Searching among crystals of space group P3m1 for a target minimum direct gap

Out of 11 crystals of space group P3m1, I looked for one with a minimum direct gap of 3.92 eV, within 0.08 eV. Each candidate was calculated in turn using HSE06 in VASP 6.6.1. Before these calculations, the structures were relaxed using a different method, r2SCAN.

For each candidate, the known mean atomic mass is shown in the table below.

```
candidate	mean atomic mass (u)
Al2Ga4Sb3As3	77
Zn2CdTe3	104
ZnCdHgS3	79
Sc2AlGaN4	30
Mg2Zn2TeS3	50
Zn3Cd3Te5S	100
In3AsP2	80
Si2GePbO8	39
Mg2ZnCdSe4	68
Si11Ge	32
Mg2Zn2SeS3	44
```

For crystals of space group P3m1, earlier results suggest that a higher mean atomic mass usually goes with a smaller minimum direct gap. This trend helped to decide which candidate to try next. First, Mg2Zn2TeS3 was calculated, and the result is 1.14 eV. Since the result is too low, I moved to Sc2AlGaN4, whose mean atomic mass is lower at 30 u, and this gives 3.97 eV. The result is within the tolerance of the target, which means this is the crystal being looked for. The search took two runs.